# Finding the share of Al replaced by Ga that gives MgAl2O4 (R3m) the wanted band gap

The question here is what share of Al replaced by Ga brings the band gap of MgAl2O4 (R3m) to 2.67 eV, to within 0.05 eV. Calculations with PBEsol in the unnamed plane-wave code answer it. The runs are limited to the following settings: 0, 25, 50, 75 and 100 %.

Run 1 at 75 % comes out at 2.80 eV.

Above target. To see which way to go, the next run is at 100 %, with 2.53 eV.

This search ends without a match. The target, 2.67 eV, falls between the results for the neighbouring settings 75 % and 100 %, and neither is close enough. 75 % comes nearest, with 2.80 eV. A linear estimate puts the target at roughly 87 %.